The aim is to find the strain along [001] under uniaxial stress at which BP (zinc blende) has a mean nearest-neighbour distance of 1.9607 Å, to within 0.0005 Å. Each trial setting is calculated with PET-MAD-S 1.6+D3(BJ) using UPET 0.3.1. Runs are available at 0, +0.8, +1.6 and +2.4 % and at no other settings.

We begin at 0 % and obtain 1.9578 Å.

The value obtained so far is too low. Since stretching a crystal usually moves its atoms apart, the next run uses +0.8 %, which gives 1.9609 Å.

This is within the tolerance, so the search is complete.

An interpolation between the runs suggests that the value would be exactly 1.9607 Å at about +0.748 %.